The aim is to find the strain along the line at right angles to a shortest lattice vector under uniaxial stress at which MoSe2 (single layer) has an electron affinity of 3.860 eV, to within 0.010 eV. Each run uses PBE in Quantum ESPRESSO. Calculations are available only at -1.2, 0, +1.2 and +2.4 %.

The first run, at −1.2 %, gives 3.794 eV.

A value too low at the extreme setting leaves settings on one side only. Of these, 0 % comes next. Its result is 3.864 eV. The target was 3.860 eV. This result is within the tolerance, so no further run is needed.